# Finding the isotropic strain at which MgTe (zinc blende) reaches a target volume per atom

In this protocol the isotropic strain is varied until the volume per atom of MgTe (zinc blende), calculated with PBE in the unnamed plane-wave code, matches 32.1 Å³ within 0.2 Å³. Only the settings -3, -2.5, -2, -1, -0.5, 0, +1, +1.5, +2, +2.5 and +3 % are admissible in the runs, which means that the search proceeds over these values alone.

The first run, at 0 %, gives 34.5 Å³. As the current result is too high and a stretched lattice has more volume per atom, the search continues on the side this indicates, with −0.5 %. That run gives 34.0 Å³. Fitting a straight line to the last two results suggests a setting of about −2.40 %. The run at −2.5 %, which is closest to this estimate, gives 32.0 Å³. This lies within the tolerance around the target of 32.1 Å³, so the search ends here after three runs.